Exercise: search 8 crystals that contain tin for an effective electron mass of 0.24 mₑ. The tolerance is 0.01 mₑ. We calculate one candidate at a time with optB88-vdW in SIESTA. All crystal structures had been optimized with PBE before the calculations. The table lists the minimum direct gap of each candidate. These values come from earlier calculations.

```
candidate	minimum direct gap (eV)
SrSn2PbO6 (I4mm)	0.598
Zn2SiSnO6 (R3)	2.305
Si2SnC3 (P3m1)	2.595
SnPbO3 (cubic perovskite)	1.578
Ba3Ti2SnO9 (P4/mmm)	1.974
Si2GeSn3N8 (Pm)	1.117
Si2GeSnO8 (Cmmm)	2.025
Si3Ge2SnN8 (Pm)	2.412
```

Among crystals that contain tin, a larger minimum direct gap mostly goes with a larger effective electron mass. This is known from earlier results. It helps us choose the next candidate.

A first calculation for Si3Ge2SnN8 yields an effective electron mass of 0.36 mₑ. We are above the target. We therefore move to a smaller minimum direct gap. The candidate Ba3Ti2SnO9 has 1.974 eV and gives 0.66 mₑ. The result for Ba3Ti2SnO9 moved away from the target. This goes against the rule of thumb. Clearly the minimum direct gap is not all that counts. We continue the search. We are above the target. We therefore move to a smaller minimum direct gap. The candidate SrSn2PbO6 has 0.598 eV and gives 0.19 mₑ. Too low. Next comes Si2GeSn3N8, with a larger minimum direct gap of 1.117 eV. It yields 0.23 mₑ. This is within the tolerance. So this crystal is the one we were looking for.